**On the biaxial strain in the (100) plane at which WMo7N8 (P2/m) attains a set density**

The search concerns WMo7N8 (P2/m): which biaxial strain in the (100) plane gives a density of 9.737 g/cm³, within 0.007 g/cm³? It is carried out with SevenNet-0 in SevenNet. Runs can be performed at the following settings only: -0.5, 0, +0.5 and +1 %.

The search begins at 0 %, which gives 9.828 g/cm³. The value so far is too high. Since stretching a crystal usually lowers its density, +1 % was run next. It gave 9.733 g/cm³. The target is reached within the tolerance, and the search is stopped. By interpolation, the exact target of 9.737 g/cm³ corresponds to about +0.958 %.